The aim here is to find the biaxial strain in the (0001) plane at which InAlN2 (R-3m) has a maximum zone-centre phonon frequency without LO shift of 594 cm⁻¹, give or take 1 cm⁻¹. Each run uses PBEsol in VASP. The available settings are limited to -0.5, 0, +0.5 and +1 %.

First up is +0.5 %, giving 601 cm⁻¹.

Since the result is above the target and one run cannot show the way, the next run is at -0.5 %. It comes out at 613 cm⁻¹.

By a linear estimate from the last two points, the target sits at about +1.08 %. The run at +1 %, the closest available, gives 594 cm⁻¹.

This result is within tolerance, and the search is done.